We wanted to find the pressure at which Al4C3 (R-3m) had an elastic constant C44 of 104.17 GPa, give or take 0.30 GPa. For that we ran PET-OMAD-S in UPET. Only the settings 0, 5, 10, 15 and 20 GPa are admissible for the calculations.

To begin with we ran at 10 GPa, and the result was 108.14 GPa. Since the result was too high and one run said nothing about the direction, the next run went at 20 GPa. It came out at 112.33 GPa.

Joining the last two results with a straight line pointed to about 0.5 GPa for the target. The run at 0 GPa, the nearest available setting, gave 104.21 GPa. That landed within the tolerance, which ended the search.

The runs we described are gathered here in the order in which we carried them out.

| pressure (GPa) | C44 (GPa) |
|---|---|
| 10 | 108.14 |
| 20 | 112.33 |
| 0 | 104.21 |